Calculations with PBEsol in ABINIT are used to find the biaxial strain in the (001) plane that brings the in-plane stress of Li2CN2 (I4/mmm) to 1.04 GPa, within 0.20 GPa. Calculations can be done at -3, -1.5, +1.5 and +3 % and at no other setting.

The search begins at −1.5 %, with a result of −1.06 GPa. It is known that more stretching needs more tensile stress. With the current value too low, the search continues at +3 %, which yields 1.84 GPa. A linear estimate from the last two runs puts the target at about +1.8 %. The nearest available setting, +1.5 %, gives 0.96 GPa. This is within the tolerance, and the search ends.

The following table gives each of these runs in order of execution.

```
strain (%)  in-plane stress (GPa)
−1.5                        −1.06
3                            1.84
1.5                          0.96
```